Control of the biaxial strain in the (100) plane to set the in-plane stress of W3MoO12 (I4mm)

We determine the biaxial strain in the (100) plane at which the in-plane stress of W3MoO12 (I4mm) reaches −5.52 GPa within 0.80 GPa, using PBEsol calculations in VASP 6.6.1. Calculations are available only at the following settings: -1.5, -0.75, +0.75 and +1.5 %.

The first run, at +1.5 %, gives 6.00 GPa.

It is known that more stretching needs more tensile stress. As the value so far is too high, the search moves to −0.75 %, which gives −3.64 GPa.

The linear estimate is −1.19 %. The nearest setting, −1.5 %, is calculated next and gives −7.76 GPa.

No setting meets the tolerance. The target of −5.52 GPa lies between the results for −1.5 % and −0.75 %, which are neighbouring settings, but neither result is close enough. The closest is −0.75 %, at −3.64 GPa. Linear interpolation between the two places the target at about −1.09 %.